**Finding a wanted ionisation energy among films that contain strontium**

The task is to find, among 13 films that contain strontium, a crystal whose ionisation energy is 2.142 eV to within 0.100 eV. I run PBEsol calculations in the unnamed code for one candidate after another.

For each candidate, the band gap is known from earlier calculations and is given here.

```
candidate	crystal structure	film	band gap (eV)
Sr4Ca6S5F10(11-20)	–	10 Å, Sr at the surface	2.82
SrBi2O6(11-20)	P-31m	5.6 Å	0.96
RbSrCO3F(11-20)	P-6m2	13.2 Å	3.75
SrCaTe2(110)	P4/mmm	19.4 Å	1.57
SrCaZn4P4(010)	C2/m	8.0 Å	1.25
Sr5TeSe4(100)	I4/m	9.9 Å	1.99
SrCaSbI(110)	P4/mmm	16.5 Å	0.21
Sr2ScBiO6(11-20)	R-3	5.8 Å	1.42
SrGeF6(110)	Fm-3m	5.9 Å	5.53
KSrCO3F(11-20)	P-6m2	10.5 Å	3.76
SrSO3(010)	P2_1/m	15.7 Å	3.91
SrAlGaS4(100)	P4/nbm	11.0 Å	2.71
Sr2ZnCu2S2O2(100)	I4/mmm	4.0 Å	0.20
```

I choose the next candidate using a trend from earlier results: in films that contain strontium, a larger band gap mostly comes with a higher ionisation energy.

I begin the search with SrCaSbI(110) and obtain an ionisation energy of 3.456 eV. That is too high, so I turn to a crystal with a smaller band gap: Sr2ZnCu2S2O2(100), whose band gap is 0.20 eV. It gives 2.116 eV. This is the crystal I was looking for, so the search ends here.